Calculations with SIESTA 5.4.2 at the AM05 level are applied to 15 crystals of space group P3m1 that contain nitrogen, one at a time, to find a crystal whose band gap is 2.991 eV within 0.100 eV. All crystals were first relaxed at the PBEsol level, and these structures were then used throughout.

Listed below is the known mean atomic mass of each candidate crystal.

```
candidate	mean atomic mass (u)
In2AsN	79.64
GaInN2	53.14
GaAlN2	31.18
AlWN2	59.71
AlGa3In2N6	45.82
AlGaB2N4	21.79
Ga2InSb2N	85.30
Al5InN6	27.81
Ga6AsN5	46.94
Y2GaN3	48.26
ScAl3N4	22.74
Zr5HfCN5	59.72
ScInN2	46.95
ZrHfCrN3	60.62
Ta2Nb3VN6	64.63
```

Among crystals of space group P3m1 that contain nitrogen, earlier results indicate that a higher mean atomic mass mostly goes together with a smaller band gap, which served as a guide in selecting the next candidate.

The first candidate is AlWN2, whose band gap comes out as 0.000 eV.

Because the last value is too low, AlGaB2N4 is chosen next for its lower mean atomic mass of 21.79 u, yielding 3.519 eV.

Drawing a straight line through the two most recent results places the target at a mean atomic mass of roughly 27.48 u, which leads to Al5InN6 (27.81 u) and a result of 1.515 eV.

Joining the last two results by a straight line suggests a mean atomic mass near 23.38 u. The nearest remaining candidate is ScAl3N4, with 22.74 u, for which the result is 3.046 eV.

This crystal is therefore the one that was sought, and the search ended there.